At which strain along [001] under uniaxial stress does the volume per atom of CaSn (Cmcm) come to 30.375 Å³, to within 0.030 Å³? Calculations with PBE in GPAW are used to answer this. Calculations are available only at the following settings: -2, -1, 0, +1 and +2 %.

The search begins at +2 %, where the result is 30.986 Å³. So far the result is too high. It is known that stretching a crystal usually gives it more volume. The search therefore moves to 0 %, which yields 30.684 Å³.

Linear estimation from the two latest results suggests a setting of about -2.0 %. The nearest one available, -2 %, returns 30.378 Å³. With this result inside the tolerance, the search is complete after three runs.